Goal: a density of 8.04 g/cm³ (tolerance 0.01 g/cm³) for NbN (NiAs type), by adjusting the strain along [0001] under uniaxial stress. Method: PBE in CP2K. In this setup, runs are possible only at 0, +1, +2 and +3 %.

Starting point: +1 %, result 8.13 g/cm³. So far the result is too high. It is known that stretching a crystal usually lowers its density. On that basis I continued with +2 %, which gave 8.09 g/cm³.

The linear estimate from the two latest runs is +3.2 %. Taking the nearest setting, +3 %, I obtained 8.04 g/cm³. The result lies within the tolerance of the target, so no further runs are needed.